## Determination of the share of As replaced by P at which CoNiAs2 (Pmma) attains a specified density

A value of the share of As replaced by P is sought for which CoNiAs2 (Pmma) has a density of 6.303 g/cm³, within 0.090 g/cm³. The density is calculated with PBEsol using VASP 6.6.1. Calculations are available only at the settings 0, 25, 50, 75 and 100 %.

The initial run is carried out at 50 % and gives 7.315 g/cm³. This is too high. Since one run does not show which direction to take, a second run is made at 75 %, giving 6.826 g/cm³. The last step went in the right direction but not far enough, so 100 % is tried next. It gives 6.306 g/cm³. The run at 100 % gives 6.306 g/cm³, which satisfies the target. In all, three runs were required.